Target: a formation energy of −2.47 eV/atom, with a tolerance of 0.07 eV/atom. Candidates: 9 crystals that contain magnesium. Each is calculated in turn with r2SCAN+D4 in VASP 6.6.1.

We start from the volume per atom of each candidate, known from earlier calculations:

| candidate | structure | volume per atom (Å³) |
|---|---|---|
| MgCuO2 | P-6m2 | 10.718 |
| Mg4CdSe2S3 | R3m | 24.309 |
| Mg3Bi2S2Cl8 | C2/m | 24.386 |
| MgZn3Se4 | P3m1 | 23.359 |
| MgZn3Te4 | P3m1 | 29.468 |
| MgZn3S4 | P3m1 | 20.091 |
| Mg3ZnSi2 | Pn-3m | 19.783 |
| BaMg3O4 | Pm-3m | 13.428 |
| Ba3MgO4 | Pm-3m | 19.041 |

For crystals that contain magnesium, earlier results show that the formation energy is mostly higher where the volume per atom is larger. We let this guide the search.

For Mg3Bi2S2Cl8, the first crystal calculated, the formation energy is −1.41 eV/atom.

That result is too high, so a crystal with a smaller volume per atom comes next: Ba3MgO4, whose volume per atom is 19.041 Å³. It gives −2.50 eV/atom.

This crystal meets the target, and the search ends after two runs.